Among 12 crystals that contain antimony, a crystal with a density of 7.128 g/cm³ (tolerance 0.200 g/cm³) is sought. Candidates are calculated one after the other with PBE using VASP 6.6.1. The candidates are listed below together with their known mean atomic mass.

```
candidate  structure  mean atomic mass (u)
CuSb3       P6_3/mmc                 107.2
GeSb2Te4       I-42m                 118.1
Zn2SbO3        P-4m2                  50.1
Be2SbCl       P6/mmm                  43.8
AgSb2         P4/mmm                 117.1
Hg2SbI        P6/mmm                 162.5
Sn2Sb         P6/mmm                 119.7
CdSb2O2        P-3m1                  77.6
In5Sb         P4/mmm                 116.0
ScSbS3        P4/mmm                  52.6
B2BiSb         P-4m2                  88.1
Ga3Sb2As       I-4m2                  87.9
```

Earlier results for crystals that contain antimony show that a higher mean atomic mass mostly goes with a higher density. This is used to guide the choice of candidates.

The first candidate is Zn2SbO3, and its density comes out as 5.928 g/cm³. Too low a value calls for a higher mean atomic mass, and CdSb2O2, with 77.6 u, is calculated next, yielding 6.461 g/cm³. A straight line through the last two results puts the target at a mean atomic mass of about 112.0 u. Of the candidates left, In5Sb comes nearest, at 116.0 u. It gives 6.927 g/cm³. A straight line through the last two results puts the target at a mean atomic mass of about 132.6 u. Of the remaining candidates, Sn2Sb comes nearest (119.7 u) and gives 7.177 g/cm³. The search is ended here, since this crystal is the one sought. It was found after four runs.